## Volume per atom of Ga6In2Se5S3 (P3m1) as a function of pressure

At what pressure does the volume per atom of Ga6In2Se5S3 (P3m1) come to 24.387 Å³, within 0.080 Å³? Calculations with PET-OMat-S+D3(BJ) in UPET answer this. Results are available solely for 0, 0.5, 1 and 1.5 GPa.

The first run, at 0 GPa, gives 24.526 Å³.

The result is too high, and because pressure lowers the volume per atom, the correction points toward 0.5 GPa. The run there gives 24.131 Å³.

Neither 0 GPa nor 0.5 GPa, adjacent among the available settings, gives a result within the tolerance of the target value, although the target of 24.387 Å³ lies between them. The best available is 0 GPa, at 24.526 Å³. The straight line joining the two results meets the target at about 0.18 GPa.